We look for the biaxial strain in the (0001) plane at which GaAgO2 (R-3m) has a density of 7.04 g/cm³, within 0.01 g/cm³. The runs use TPSSh in VASP. Admissible settings: 0, +0.75, +1.5 and +2.25 %. No intermediate values can be computed.

First run: 0 %, result 7.21 g/cm³.

The value so far is too high. Since stretching a crystal usually lowers its density, the next run uses +0.75 %. It gives 7.12 g/cm³.

A straight line through the last two runs reaches the target at about +1.42 %. The nearest available setting is +1.5 %, which gives 7.04 g/cm³.

The deviation from the target 7.04 g/cm³ is within the tolerance. The search ends here.